The target is a minimum direct gap of 2.75 eV for Ga3AlN4 (P3m1), with a tolerance of 0.02 eV. We vary the biaxial strain in the (0001) plane and compute each setting with r2SCAN in the unnamed code. We restrict the calculations to the settings 0, +1, +2 and +3 %, since the setup admits no others.

We start at +3 % and obtain 2.44 eV. With the first setting at the edge of the range and its value too low, the search has only one direction to go. It proceeds to +2 %, which gives 2.60 eV. The last two runs define a line that meets the target at roughly +1.1 %. We take the nearest setting, +1 %, and get 2.74 eV. This lies within the tolerance, and the search ends after three runs.